# Selection of a crystal with a given effective electron mass from crystals that contain carbon

This page records a search among 10 crystals that contain carbon for an effective electron mass of 1.97 mₑ, within 0.07 mₑ. Each candidate is calculated in turn with LDA in Quantum ESPRESSO. Prior to these calculations, the structures were relaxed with PBEsol. From earlier calculations, the following values of minimum direct gap are available for the candidates:

```
candidate	structure	minimum direct gap (eV)
TiSiC2	P6_3mc	0.97
SnCO4	C2	1.87
NaCO2	P2_1/c	3.36
SnC	zinc blende	0.85
LiInC	P6_3/mmc	0.40
NaCNO	R3m	4.36
ZrSn3C4	P-43m	2.06
SrCN2	R-3m	3.95
HfSiC2	P6_3mc	1.05
GeC5	P3m1	2.57
```

Among crystals that contain carbon, a larger minimum direct gap has mostly been found together with a larger effective electron mass in earlier results. The choice of the next candidate was guided by this.

First, SnC is tried, giving 0.09 mₑ.

The value lies below the target, and a candidate with a larger minimum direct gap is taken: NaCO2 (3.36 eV), which gives 2.87 mₑ.

Fitting a straight line to the last two results gives a minimum direct gap of about 2.55 eV. So GeC5 is next, at 2.57 eV. Its result is 0.47 mₑ.

Search outcome: no match. According to the guiding rule and the values computed so far, the wanted crystal should have a minimum direct gap in the range 2.57 eV to 3.36 eV. No candidate left untested falls within this range. The closest value, 2.87 mₑ, was given by NaCO2.